At which biaxial strain in the (001) plane does the volume per atom of CdPb3S4 (Pmmm) reach 26.538 Å³? A deviation of 0.050 Å³ is allowed. The runs use revPBE in VASP. The settings at which a calculation may be performed are restricted to -1, 0, +1 and +2 %.

The search begins at 0 %. There the value is 26.238 Å³.
So far the result was too low. It is known that stretching a crystal usually gives it more volume. That pointed to +1 % as the next setting. The run gave 26.571 Å³.
The target is met within the tolerance. That ends the search after two runs.
Between the runs, the value 26.538 Å³ is reached at roughly +0.90 %. This comes from interpolation.